The following question is considered: which of 13 crystals that contain barium has a maximum zone-centre phonon frequency without LO shift of 742 cm⁻¹, within 20 cm⁻¹? The maximum zone-centre phonon frequency without LO shift is obtained with r2SCAN in the unnamed code, one candidate after another.

The mean nearest-neighbour distance of each candidate is known from earlier calculations and is listed in the table below.

| candidate | structure | mean nearest-neighbour distance (Å) |
|---|---|---|
| BaMgTi2O6 | R3m | 1.9569 |
| BaAg2O2 | I4_1/amd | 2.1781 |
| BaTiO3 | R-3 | 2.0475 |
| BaZrN2 | P4/nmm | 2.2360 |
| BaSr2Ti3O9 | P-3m1 | 2.1256 |
| Ba2MgS3 | P-3m1 | 2.9670 |
| BaTiO3 | P4mm | 2.0838 |
| Ba2TiPbO6 | P4/mmm | 2.1839 |
| Ba2TaFeO6 | Fm-3m | 2.1790 |
| BaW2O6 | C2/m | 1.9871 |
| BaIn2 | P4/nmm | 3.2620 |
| BaSnO3 | cubic perovskite | 2.2367 |
| BaSe3 | P-42_1m | 2.6300 |

In earlier results for crystals that contain barium, the maximum zone-centre phonon frequency without LO shift mostly falls as the mean nearest-neighbour distance rises, a larger mean nearest-neighbour distance going with a lower maximum zone-centre phonon frequency without LO shift. This trend guides the selection.

For the first candidate, BaMgTi2O6, the calculation gives 836 cm⁻¹.

The value is too high. The next candidate is therefore BaTiO3 (P4mm), whose mean nearest-neighbour distance is larger, at 2.0838 Å, and for which 552 cm⁻¹ is obtained.

From a straight line through the two most recent results, a mean nearest-neighbour distance of about 1.9989 Å is expected to meet the target. The next candidate is BaW2O6, whose mean nearest-neighbour distance of 1.9871 Å comes closest, and the result is 769 cm⁻¹.

A linear estimate from the last two results puts the target at a mean nearest-neighbour distance of about 1.9991 Å. The closest remaining candidate is BaTiO3 (R-3) (2.0475 Å), for which 692 cm⁻¹ is obtained.

The search closes without a crystal being identified. From the values computed so far and from the guiding rule, a mean nearest-neighbour distance between 1.9871 Å and 2.0475 Å is indicated for the sought crystal. No candidate that remains untried lies within this range. The nearest value, 769 cm⁻¹, was found for BaW2O6.